## TaO2F (P4_2/mmc): volume per atom against biaxial strain in the (001) plane

Exercise: at which biaxial strain in the (001) plane does the volume per atom of TaO2F (P4_2/mmc) reach 14.963 Å³, within 0.090 Å³? We answer this with PBE calculations in VASP 6.6.1. Consider only -3, -1.5, 0, +1.5 and +3 %, since runs at any other setting are not possible here.

The first run, at 0 %, gives 15.376 Å³.

The current result is too high. It is known that stretching a crystal usually gives it more volume. The search therefore moves to −1.5 %, which gives 14.944 Å³. This meets the target of 14.963 Å³ within the tolerance. The search ends after two runs.